**Search for the pressure at which Na2Li2TeSe3 (P3m1) reaches a given lattice parameter a**

The search looks for the pressure that brings the lattice parameter a of Na2Li2TeSe3 (P3m1) to 4.408 Å within 0.004 Å, using PET-MAD-S 1.6 calculations in UPET 0.3.1. Runs are possible only at 0, 0.5, 1 and 1.5 GPa.

Run 1 at 0 GPa: 4.485 Å. So far the value is too high. Given that pressure usually shortens the lattice parameters, 0.5 GPa is run next and produces 4.456 Å. The last two runs give a linear estimate of about 1.33 GPa, so the next run is at 1.5 GPa, the nearest available setting. It gives 4.405 Å. This is within the tolerance, so the search ends.

Each run from this workflow appears below, in the sequence in which it was made.

| pressure (GPa) | a (Å) |
|---|---|
| 0 | 4.485 |
| 0.5 | 4.456 |
| 1.5 | 4.405 |